For Cd2TeSe (Cm), the goal is a mean nearest-neighbour distance of 2.7093 Å, with a tolerance of 0.0020 Å. The setting to vary is the biaxial strain in the (001) plane, and each run is a PBEsol calculation in the unnamed code. The available runs cover -2, -1, 0, +1 and +2 % and nothing in between.

Starting from 0 %, the calculation gives 2.6909 Å. The value so far is too low. Since stretching a crystal usually moves its atoms apart, the next setting to try is +2 %, which gives 2.7095 Å. This result falls inside the tolerance, and the search stops here.